Using GPAW with PBEsol, runs at several settings were made to find the biaxial strain in the (100) plane at which the strain normal to the plane of TiTa (P4/nmm) is -2.60 %, within 0.40 %. Only the settings -3, -1.5, +1.5 and +3 % were available for the runs.

The first run, at -1.5 %, gives 1.92 %. It is known that a crystal that is stretched in a plane usually gets thinner across it. As the current value was too high, this pointed towards +3 %, and that run returned -3.60 %. A straight line through the last two runs reaches the target at about +2.2 %, so the next run was made at the nearest available setting, +1.5 %, which gives -1.74 %. Neither +1.5 % nor +3 % meets the tolerance, although the target of -2.60 % lies between their results and the two settings are neighbours. The closest result is -1.74 %, from +1.5 %. Drawing a straight line between both results gives about +2.2 % for the target.